# Screening crystals that contain indium for a given minimum optical phonon frequency

Using PET-MAD-S 1.6+D3(BJ) in UPET, calculate the minimum optical phonon frequency of 10 crystals that contain indium one by one until one comes to 59.0 cm⁻¹ within 4.0 cm⁻¹.

Each candidate's mean atomic mass, known beforehand, is listed below.

```
candidate,structure,mean atomic mass (u)
InBPN,P3m1,42.7
AlGaInSb3,P3m1,96.1
Al2InP2N,P3m1,40.8
AlIn7Te8,Cm,115.7
ScInS2,R-3m,56.0
ScInO3,R32,41.6
Ga6InAs7,R3m,75.5
GaIn2As2N,I-4m2,77.2
GaIn4N5,R3m,59.9
GaInS2,R3m,62.2
```

Past results for crystals that contain indium: where the mean atomic mass is higher, the minimum optical phonon frequency is mostly lower. Choosing candidates on that basis.

The first crystal calculated is AlGaInSb3, giving 35.0 cm⁻¹. That is below the target. Moved to a lower mean atomic mass with GaIn2As2N, at 77.2 u. Result: 59.6 cm⁻¹. This crystal meets the target of 59.0 cm⁻¹. Search ended after two runs.